Search over 13 crystals of space group Immm. Target density: 6.21 g/cm³ within 0.20 g/cm³. Each candidate is a separate r2SCAN calculation in the unnamed plane-wave code. Already available for all candidates: the mean atomic mass.

<table>
<tr><th>candidate</th><th>mean atomic mass (u)</th></tr>
<tr><td>Li2PtO2</td><td>48.2</td></tr>
<tr><td>NbMo3</td><td>95.2</td></tr>
<tr><td>Zr2HfTiO8</td><td>44.7</td></tr>
<tr><td>SnPb2Se3</td><td>128.3</td></tr>
<tr><td>Sr2MnO3</td><td>46.4</td></tr>
<tr><td>YSc4N5</td><td>33.9</td></tr>
<tr><td>Li9Bi2Sb</td><td>50.2</td></tr>
<tr><td>Zr2HfN3</td><td>67.2</td></tr>
<tr><td>Li2PdO2</td><td>30.5</td></tr>
<tr><td>Li2NiO2</td><td>20.9</td></tr>
<tr><td>Sc4AlN5</td><td>27.7</td></tr>
<tr><td>AlRu3</td><td>82.5</td></tr>
<tr><td>Zr4HfO10</td><td>46.9</td></tr>
</table>

For crystals of space group Immm, earlier results link mean atomic mass and density. A higher mean atomic mass mostly means a higher density. The next candidate is chosen on that basis.

The first candidate is Zr4HfO10. Its density comes out as 7.11 g/cm³.

The result is above the target. YSc4N5 has a lower mean atomic mass (33.9 u) and is tried next. It gives 4.66 g/cm³.

Linear estimate from the last two results: mean atomic mass of about 42.1 u. Nearest remaining candidate: Zr2HfTiO8, 44.7 u. Result: 6.10 g/cm³.

This is the crystal that was looked for. The search ends here.